In this example we have 10 crystals of three elements and want to find one whose formation energy is -1.85 eV/atom, within 0.09 eV/atom. The formation energy is calculated for one candidate at a time, using MACE-MPA-0+D3(BJ) in MACE. We can draw on earlier calculations here, since they give the volume per atom of every candidate. The table that follows summarizes them.

| candidate | volume per atom (Å³) |
|---|---|
| InAuSe2 (P-4m2) | 27.576 |
| GdGa3O6 (R3) | 10.888 |
| MgCdS2 (P3m1) | 23.751 |
| GaAlSb2 (P-4m2) | 28.801 |
| LaSc2N3 (P-3m1) | 13.220 |
| ScGaO3 (Pmn2_1) | 11.020 |
| Si7SnC8 (P3m1) | 11.004 |
| Ga2Ge4O11 (P-1) | 14.776 |
| CdSnO2 (Imma) | 17.137 |
| In8SeS7 (R3m) | 27.502 |

To choose among the candidates, we rely on earlier results for crystals of three elements. In those, a larger volume per atom has mostly been accompanied by a higher formation energy.

The first candidate is GaAlSb2, and the calculation gives a formation energy of -0.10 eV/atom. The result is too high. Following our rule, we turn to Ga2Ge4O11, which has a smaller volume per atom of 14.776 Å³, and obtain -1.85 eV/atom. So this is the crystal we were looking for, with a result close enough to -1.85 eV/atom. The search took two runs.